Question: which of 13 crystals of two elements has a mean nearest-neighbour distance of 2.56 Å, within 0.01 Å? The mean nearest-neighbour distance is calculated with EAM in LAMMPS 22 Jul 2025, one candidate at a time.

Candidates and their known mean atomic mass:

```json
[
  {"candidate": "TaMo3", "structure": "P4/mmm", "mean atomic mass (u)": 117.20},
  {"candidate": "FeCo4", "structure": "C2/m", "mean atomic mass (u)": 58.32},
  {"candidate": "AlAu2", "structure": "P6_3/mmc", "mean atomic mass (u)": 140.31},
  {"candidate": "NiPd", "structure": "Fd-3m", "mean atomic mass (u)": 82.56},
  {"candidate": "CuPt8", "structure": "I4/mmm", "mean atomic mass (u)": 180.47},
  {"candidate": "TiMo7", "structure": "C2/m", "mean atomic mass (u)": 89.94},
  {"candidate": "CoAg", "structure": "Pmma", "mean atomic mass (u)": 83.40},
  {"candidate": "FeCu3", "structure": "Cu3Au type", "mean atomic mass (u)": 61.62},
  {"candidate": "TaMo3", "structure": "Cmmm", "mean atomic mass (u)": 117.20},
  {"candidate": "NiCu", "structure": "C2", "mean atomic mass (u)": 61.12},
  {"candidate": "FePd3", "structure": "C2/m", "mean atomic mass (u)": 93.78},
  {"candidate": "Co2Pd", "structure": "P-6m2", "mean atomic mass (u)": 74.76},
  {"candidate": "Ta3Mo", "structure": "P4/mmm", "mean atomic mass (u)": 159.70}
]
```

Earlier results for crystals of two elements show that a higher mean atomic mass mostly goes with a larger mean nearest-neighbour distance. This guides the choice.

Run 1 is CuPt8. Its mean nearest-neighbour distance comes out as 2.71 Å. Above the target. A lower mean atomic mass is needed, so TaMo3 (P4/mmm) comes next, with 117.20 u. Its result is 2.75 Å. The result for TaMo3 (P4/mmm) moved away from the target, against the rule of thumb. So the mean atomic mass is not all that counts. The search goes on. Since the value is too high, the search moves to a lower mean atomic mass. The next candidate is FeCo4, with 58.32 u. It gives 2.51 Å. A straight line through the last two points meets the target near a mean atomic mass of 70.59 u. Among those left, Co2Pd is nearest with 74.76 u. Its result is 2.56 Å. That matches 2.56 Å. Search done after four runs.